Task: among 11 films that contain cobalt, identify one whose density of states near the Fermi level is 0.65 states/eV per atom to within 0.03 states/eV per atom. The density of states near the Fermi level is obtained with PBEsol calculations in VASP, one crystal at a time. For reference, earlier calculations provide the mean nearest-neighbour distance of every candidate:

```
candidate       crystal structure                     film  mean nearest-neighbour distance (Å)
Co3Pt2Si4(110)                  –  11 Å, Pt at the surface                                2.274
Co2NiPd(110)                 Pmmm                    4.2 Å                                2.399
CoNiO2(11-20)                R-3m                    8.3 Å                                1.805
HfCoNiSi2(010)               C2/m                    7.4 Å                                2.318
MnCoAs(100)                  Pmm2                   12.4 Å                                2.337
CoPtSi2(001)                 P2_1                    9.4 Å                                2.336
Co3IrRu(110)                 I4mm                    7.4 Å                                2.391
FeCoPt2(110)                 Pmmm                    8.7 Å                                2.564
Co2Rh(001)                      –  12 Å, Co at the surface                                2.459
CoCu(10-10)                 P-3m1                    6.5 Å                                2.410
MnCo(110)               CsCl type                    6.0 Å                                2.378
```

In earlier results for films that contain cobalt, the mean nearest-neighbour distance and density of states near the Fermi level mostly rise together, a larger mean nearest-neighbour distance going with a higher density of states near the Fermi level. This shapes the choice.

We begin with Co2NiPd(110), which gives 1.25 states/eV per atom.

The result is too high, so a crystal with a smaller mean nearest-neighbour distance comes next: Co3Pt2Si4(110), with a mean nearest-neighbour distance of 2.274 Å. It gives 0.64 states/eV per atom.

This crystal therefore meets the requirement, which ends the search.